We want the pressure at which CaMg2Sb2 (P-3m1) has a band gap of 0.600 eV, with a tolerance of 0.006 eV. Each run is a PBEsol calculation in VASP. For this question, the set of allowed settings is fixed: 0, 1, 2 and 3 GPa.

Run 1 is at 0 GPa and gives 0.679 eV. The result of the first run, made at the edge of the range of settings, was above the target. This leaves settings on one side only. Of these, 1 GPa is run next, with the result 0.638 eV. A linear estimate from the last two runs puts the target near 1.9 GPa. We use the closest available setting, 2 GPa. It gives 0.598 eV. This lies within the tolerance around the target, and the search is complete after three runs.

The runs described in this section appear in the table below, in the order in which they were carried out.

```
pressure (GPa)  band gap (eV)
0                       0.679
1                       0.638
2                       0.598
```